# Which biaxial strain in the (001) plane gives Ti5Se4 (I4/m) the mean nearest-neighbour distance we want

I search for the biaxial strain in the (001) plane that gives Ti5Se4 (I4/m) a mean nearest-neighbour distance of 2.607 Å, within 0.001 Å. The runs use r2SCAN in VASP 6.6.1. The available runs cover -1.5, -0.75, 0, +0.75 and +1.5 %, with nothing in between.

The first run, at 0 %, gives 2.603 Å. At this point the result is too low, and stretching a crystal usually moves its atoms apart. That points to +0.75 %, and the run there gives 2.605 Å. A straight line through the last two results points to about +1.50 %. I run +1.5 %, the closest setting available, and it gives 2.607 Å. It falls within the tolerance, which ends the search after three runs.

For reference, this table collects every run from the text above, in the order in which I ran them.

\begin{tabular}{lr}
\hline
strain (\%) & mean nearest-neighbour distance (Å) \\
\hline
0 & 2.603 \\
0.75 & 2.605 \\
1.5 & 2.607 \\
\hline
\end{tabular}